At which biaxial strain in the (0001) plane does the mean nearest-neighbour distance of ZnHgTeS (P3m1) reach 2.5403 Å, within 0.0009 Å? Runs with r2SCAN in VASP 6.6.1 answer this. The choice is limited to -0.75, 0, +0.75 and +1.5 %, since calculations are possible at these settings and at no others.

First, 0 %: the run gives 2.5322 Å. It is known that stretching a crystal usually moves its atoms apart. Because the current value is too low, the next run used +1.5 % and obtained 2.5422 Å. The results at 0 % and +1.5 % bracket the target. A run at +0.75 % gives 2.5378 Å. The search ends without a match. The target of 2.5403 Å lies between the results for +0.75 % and +1.5 %, which are adjacent settings, yet both miss the tolerance. Of the two, +1.5 % comes closest with 2.5422 Å. Linear interpolation puts the target near +1.18 %.